**Using biaxial strain in the (001) plane to steer SnSiO4 (Cmmm) toward a chosen mean nearest-neighbour distance**

Target: a mean nearest-neighbour distance of 1.8420 Å for SnSiO4 (Cmmm), with a tolerance of 0.0010 Å. The setting to vary is the biaxial strain in the (001) plane, and the calculations use SevenNet-0+D3(BJ) in SevenNet. Only the settings -1.5, -0.75, 0, +0.75 and +1.5 % are available, so the search is limited to these values.

The first run, at 0 %, gives 1.8488 Å. Our value is too high, and stretching a crystal usually moves its atoms apart. The search therefore moves to -0.75 %, where we get 1.8425 Å. The value lies within the tolerance of the target, so no further runs are needed.